At which pressure does the volume per atom of Cr2FeRuN (P4/mmm) reach 10.421 Å³, within 0.007 Å³? We answer this with r2SCAN calculations in VASP. Runs can be performed at 0, 1.5, 3 and 4.5 GPa, but not at any intermediate setting.

Starting at 0 GPa, we obtain 10.569 Å³. The value we have is too high, and pressure lowers the volume per atom. This places the next run at 3 GPa, which returns 10.471 Å³. Drawing a straight line through the latest two points puts the target near 4.5 GPa. At 4.5 GPa, the closest setting, the result is 10.424 Å³. The result falls within the tolerance, and no further runs are needed.